Using SIESTA 5.4.2 with PBEsol, we determined which biaxial strain in the (0001) plane brings the volume per atom of Mg4TeSeS2 (P3m1) to 26.522 Å³, allowing a deviation of 0.040 Å³. Runs are available at -2, -1, 0, +1 and +2 % and at no other settings.

We began at 0 %, which yields 26.345 Å³. The value obtained so far is too low. Since stretching a crystal usually gives it more volume, the next run was made at +2 %, which gives 26.682 Å³.

A straight line through the last two runs reaches the target at about +1.1 %. The nearest available setting is +1 %, which gives 26.536 Å³. With the target of 26.522 Å³ now matched within the tolerance, the search ends after three runs.